We sought the pressure at which the lattice parameter c of InBr (Cmcm) reaches 4.3976 Å, within 0.0200 Å, using PET-MAD-S 1.6 calculations in UPET 0.3.1. Runs can be carried out only at 0, 1.5, 3 and 4.5 GPa, with no intermediate settings.

Starting at 0 GPa, we obtain 4.5481 Å. So far the value is too high. It is known that pressure usually shortens the lattice parameters, and the search therefore continues with 1.5 GPa, for which we obtain 4.4019 Å. The value is within the tolerance, which ends the search.